# Finding the strain along [0001] under uniaxial stress that gives ZnCdSiGeO6 (R3) a target band gap

The target is a band gap of 3.041 eV for ZnCdSiGeO6 (R3), with a tolerance of 0.010 eV, and the setting to be varied is the strain along [0001] under uniaxial stress. The calculations are done with r2SCAN in VASP 6.6.1. Runs can be carried out only at 0, +1, +2 and +3 %, so the answer has to be found among these settings.

The initial run is made at 0 % and gives 3.168 eV. With the first run at an extreme setting and its value too high, all remaining choices lay on one side. Of these, +2 % was taken next. Its result was 3.037 eV. This run, at +2 %, reaches the target with 3.037 eV, and the search concludes after two runs.